**Locating the share of Zn replaced by Mg at which Zn3CdTe2Se2 (Cmm2) reaches a set lattice parameter a**

Find the share of Zn replaced by Mg for which the lattice parameter a of Zn3CdTe2Se2 (Cmm2) is 8.898 Å, to within 0.020 Å. The lattice parameter a comes from PBE calculations in VASP. The available settings are 0, 33.3, 66.7 and 100 %. There are no runs at any other setting.

Starting point: 0 %, which gives 8.580 Å. Too low at an extreme setting means the search can only move one way. The next run uses 66.7 % and returns 8.845 Å. Same direction, one step further: 100 %, with 8.895 Å. This lies within the tolerance of the target, and the search is done.

The table lists every run described above, in the order in which they were made.

\begin{tabular}{lr}
\hline
share replaced (\%) & a (Å) \\
\hline
0 & 8.580 \\
66.7 & 8.845 \\
100 & 8.895 \\
\hline
\end{tabular}